**The effective hole mass of crystals of space group P4mm and the search for a given value**

Using PBE+D3(BJ) in GPAW 26.7.0, I calculated the effective hole mass for one candidate at a time, to find which of 9 crystals of space group P4mm reaches 0.66 mₑ within 0.04 mₑ. Earlier calculations provide the minimum direct gap for all of the candidates, which I list here.

```
candidate	minimum direct gap (eV)
TiHgBi2O6	2.08
MgCdSnO3	1.30
SrCa2SnF8	3.85
Ba2SnPbF8	3.44
NaNbSb2O6	1.30
SrSnO2	1.23
MgSn5O6	1.54
CaSnO2	1.75
BaZrI2O2	1.82
```

Among crystals of space group P4mm, a larger minimum direct gap has mostly gone together with a larger effective hole mass in earlier results, and this guided the search.

The search began with CaSnO2, which gave 1.00 mₑ. As the value was too high, I moved to SrSnO2, whose minimum direct gap of 1.23 eV is smaller. It gave 0.66 mₑ. This is the crystal sought. The search took two runs in total.